### Finding the strain along [100] under uniaxial stress that gives NbWO4 (Cmmm) a chosen density

PBEsol calculations in VASP are used to find the strain along [100] under uniaxial stress at which the density of NbWO4 (Cmmm) equals 8.280 g/cm³ to within 0.008 g/cm³. Runs are available at -1.5, -0.75, 0, +0.75 and +1.5 % and at no other settings.

We begin at −0.75 % and obtain 8.358 g/cm³.

The value obtained so far is too high. Since stretching a crystal usually lowers its density, the next run uses +0.75 %, which gives 8.281 g/cm³.

With this result inside the tolerance, we stop after two runs.